This entry seeks the strain along [11-20] under uniaxial stress at which MgZn4S5 (R3m) has a volume per atom of 19.66 Å³. A deviation of 0.02 Å³ is accepted. The runs use PBEsol in VASP. The permitted settings are -3.6, -2.4, -1.2 and 0 %. Runs at other settings are not possible.

The search starts at 0 %. The value there is 19.86 Å³.

The value so far is too high. It is known that stretching a crystal usually gives it more volume. The next setting is chosen on the side this points to. That setting is -2.4 %. It gives 19.66 Å³. The result matches the target of 19.66 Å³ within the tolerance. The search stops after two runs.